For MnCd3Te4 (Pmm2), the biaxial strain in the (001) plane that gives a band gap of 1.23 eV, within 0.01 eV, is sought here with r2SCAN+rVV10 in the unnamed code. The crystal structures had been relaxed with r2SCAN before these calculations. The accessible settings are limited to 0, +1.5, +3 and +4.5 %, and no intermediate values can be run.

The first run, at 0 %, gives 1.42 eV. With the first run at the end of the available range and its result too high, all remaining candidates lie on one side. +1.5 % is tried next and gives 1.34 eV.

A straight line through the last two runs reaches the target at about +3.6 %. The nearest available setting is +3 %, which gives 1.23 eV. That result lies within the tolerance, so the search stops here after three runs.